To find the biaxial strain in the (0001) plane at which the minimum direct gap of WMoTe2Se2 (P3m1) is 0.896 eV, within 0.020 eV, I ran a series of calculations with LDA in Elk. For the structures, I took the ones previously relaxed with rev-vdW-DF2. Bear in mind that the calculations can be set up at -1.5, 0, +1.5 and +3 % and at no other settings.

The first run, at 0 %, gave 1.124 eV.

Since the result was too high and one point alone gives no direction, I added a run at −1.5 %, which came out at 1.268 eV.

From a linear estimate based on the last two runs, the target should lie near +2.4 %, so I went to the nearest available setting, +3 %, and got 0.886 eV.

Since this lies within the tolerance, the search was complete after three runs.